### Tuning the maximum zone-centre phonon frequency without LO shift of ZnCdTe2 (P3m1) by biaxial strain in the (0001) plane

Find the biaxial strain in the (0001) plane at which ZnCdTe2 (P3m1) has a maximum zone-centre phonon frequency without LO shift of 184.51 cm⁻¹, within 0.70 cm⁻¹. The runs use PET-OMAD-S in UPET. The available settings are limited to -3, -1.5, 0, +1.5 and +3 %.

At 0 %, the first run gives 176.04 cm⁻¹. One run below the target fixes no direction, so a second is made at -1.5 %, giving 178.49 cm⁻¹. The last step went the right way but not far enough, so the next run is at -3 %, further on. It gives 184.36 cm⁻¹. This lies within the tolerance, so the search ends after three runs.